## The band gap of crystals that contain oxygen and a search for a set value

Which of 11 crystals that contain oxygen has a band gap of 4.344 eV, within 0.100 eV? The band gap is calculated with PBE+D3(BJ) in SIESTA, one candidate at a time. Before these calculations, all structures were relaxed with a different method, PBEsol.

The following table gives the known mean atomic mass for every candidate.

| candidate | structure | mean atomic mass (u) |
|---|---|---|
| Mg2SiO4 | P-3m1 | 20 |
| Na4PbO4 | P-1 | 40 |
| Ga3InO6 | R32 | 42 |
| MgZn2CdO4 | Cm | 41 |
| Ge3SnO8 | Immm | 39 |
| MgZnGe2O6 | R3 | 33 |
| Si3GeN4O2 | P1 | 24 |
| BaSb2O6 | P-31m | 53 |
| In2CdO4 | spinel | 58 |
| Mg2Hg2OF6 | Pmmn | 53 |
| Ge2N2O | Cmc2_1 | 38 |

Guide for the search: in earlier results for crystals that contain oxygen, a higher mean atomic mass mostly came with a smaller band gap.

First comes Na4PbO4, whose band gap is 1.458 eV. This is too low, so the next candidate has a lower mean atomic mass: Mg2SiO4, at 20 u. It gives 4.761 eV. Joining the last two results by a straight line gives a mean atomic mass of about 23 u. Among those left, Si3GeN4O2, at 24 u, is nearest. Its result is 4.297 eV. The match is within the tolerance, so the search over crystals is complete.